Screening crystals with the half-Heusler structure for a given minimum optical phonon frequency

Which of 13 crystals with the half-Heusler structure has a minimum optical phonon frequency of 231.85 cm⁻¹, within 5.00 cm⁻¹? The minimum optical phonon frequency is calculated with PBE in CP2K, one candidate at a time. Earlier calculations give the bulk modulus of each candidate. The table lists these values.

```json
[
  {"candidate": "CuPtSb", "bulk modulus (GPa)": 113},
  {"candidate": "LuPtBi", "bulk modulus (GPa)": 95},
  {"candidate": "ZrCoP", "bulk modulus (GPa)": 167},
  {"candidate": "TaNiSi", "bulk modulus (GPa)": 188},
  {"candidate": "TiNiGe", "bulk modulus (GPa)": 144},
  {"candidate": "NbPtSi", "bulk modulus (GPa)": 177},
  {"candidate": "SrCuSb", "bulk modulus (GPa)": 46},
  {"candidate": "LaPtBi", "bulk modulus (GPa)": 77},
  {"candidate": "YPtSb", "bulk modulus (GPa)": 98},
  {"candidate": "AlGaAu", "bulk modulus (GPa)": 90},
  {"candidate": "HfNiPb", "bulk modulus (GPa)": 122},
  {"candidate": "HfPtSi", "bulk modulus (GPa)": 166},
  {"candidate": "GaAgSi", "bulk modulus (GPa)": 69}
]
```

Among crystals with the half-Heusler structure, earlier results link a higher bulk modulus to a higher minimum optical phonon frequency in most cases. This guides the search. The search begins with HfPtSi, which gives a minimum optical phonon frequency of 179.83 cm⁻¹. This lies below the target. We therefore try TaNiSi, whose bulk modulus is higher, at 188 GPa. Its result is 230.83 cm⁻¹. This is the crystal that was sought.